### Finding the right pressure for a chosen maximum atomic spin moment in MnTe (I-4m2)

At which pressure does the maximum atomic spin moment of MnTe (I-4m2) reach 3.946 μB, to within 0.010 μB? Calculations with RPBE in GPAW 26.7.0 can answer that. Structural relaxation was done beforehand, with PBEsol. Here the choice is restricted: a run can be set up at 0, 1.5, 3 and 6 GPa, but nowhere else.

To begin with, a calculation at 0 GPa yields 3.991 μB.

With the first run at a limit of the range and its value too high, the remaining candidates all lie on one side. Trying 1.5 GPa next gives 3.941 μB. This lands close enough to the target of 3.946 μB, and the search stops there.